A target electron affinity among films that contain oxygen

Among 11 films that contain oxygen, the task is to find a crystal whose electron affinity is 4.34 eV to within 0.10 eV. The electron affinity is calculated with PBE, in VASP, candidate by candidate. Each structure had first been relaxed with PBEsol.

Earlier calculations supply the band gap for the candidates, tabulated here.

```
candidate      crystal structure                   film  band gap (eV)
HfSiO4(110)             I4_1/amd                 11.6 Å            4.6
MgSiO3(100)                 C2/m                 20.7 Å            3.3
TiO2(001)                   C2/m                 12.5 Å            2.5
ZrSi3O8(100)                Cmmm                  9.1 Å            2.0
Hf3V2O10(001)                  –  8 Å, V at the surface            0.8
MgV2O6(110)                 C2/m                  9.8 Å            2.5
In2O3(0001)               P3_121                  4.9 Å            1.1
Al2O3(11-20)                R-3c                  9.5 Å            3.3
Au2O3(010)                  Fdd2                  9.6 Å            0.2
GeO2(101)                 rutile                  7.3 Å            1.8
HgSO4(100)                Pmn2_1                 13.1 Å            1.6
```

In films that contain oxygen, as earlier results show, a smaller electron affinity mostly accompanies a larger band gap. The search uses this as a guide. The first candidate is HfSiO4(110), with an electron affinity of 3.28 eV. As the value is below the target, MgSiO3(100) is chosen next for its smaller band gap of 3.3 eV. It yields 3.19 eV. MgSiO3(100) runs against the expected trend and moves away from the target. Other factors besides the band gap play a part. The search continues. As the value is below the target, GeO2(101) is chosen next for its smaller band gap of 1.8 eV. It yields 5.52 eV. The last result is too high, so a crystal with a larger band gap comes next: TiO2(001), at 2.5 eV. It gives 4.37 eV. The search ends with this crystal, which meets the target after four runs.